Which thickness of a hydrogen-capped film with (001) faces gives Ge (diamond) an electron affinity of 4.0 eV? A deviation of up to 0.1 eV is accepted. The electron affinity is calculated with PBE in SIESTA 5.4.2. Calculations can be done for 5.8, 8.6, 11.5 and 14.4 Å and for no other setting.

At 11.5 Å, the result is 3.8 eV.

The result lies below the target. Which way to move is not yet clear, so a second run follows at 8.6 Å. It gives 3.7 eV.

The value moved away from the target. The next run is at 14.4 Å, on the other side. It gives 4.0 eV.

So 14.4 Å is the answer. It gives 4.0 eV, within tolerance.